**Locating the pressure at which BN (zinc blende) reached the desired maximum zone-centre phonon frequency without LO shift**

We sought the pressure at which BN (zinc blende) had a maximum zone-centre phonon frequency without LO shift of 1108 cm⁻¹, within 3 cm⁻¹, and answered the question with PBEsol in VASP. No settings other than 0, 5, 10 and 20 GPa could be used for the runs.

The value obtained in the first run, at 0 GPa, was 1047 cm⁻¹. A value that was too low came from the first run, which had used the outermost setting. This left settings on a single side, and the run with 5 GPa that came next gave 1063 cm⁻¹. A linear estimate from the last two runs placed the target near 19.1 GPa. The run was made at the nearest available setting, 20 GPa, and gave 1109 cm⁻¹. With this value inside the tolerance, the search was complete after three runs.